## Dependence of the volume per atom of SiGe (R-3m) on biaxial strain in the (0001) plane

A target volume per atom of 22.1 Å³, with a tolerance of 0.1 Å³, is set for SiGe (R-3m). The required biaxial strain in the (0001) plane is located by calculations with PW91 in VASP. Runs are possible only at the following settings: -0.75, 0, +0.75 and +1.5 %.

The first run, at −0.75 %, gives 21.8 Å³. The value obtained so far is too low. Since stretching a crystal usually gives it more volume, +0.75 % was run next, and 22.4 Å³ was obtained. A straight-line estimate through the last two points gives about 0.00 %. The nearest available setting is 0 %, and it yields 22.1 Å³. The tolerance is met, and the search is concluded after three runs.